Here we search for one setting. What pressure brings the volume per atom of ZrTiSi2 (Pmmn) to 15.709 Å³? We accept any result within 0.070 Å³. The runs use UPET 0.3.1 with PET-OMat-S. Runs are possible at 0, 4, 8 and 12 GPa, and at no other setting.

Run one, at 12 GPa, gives 15.345 Å³.

So far the value is too low. Since pressure lowers the volume per atom, the search moves to 8 GPa. That run gives 15.745 Å³. That meets the tolerance. No further runs are needed.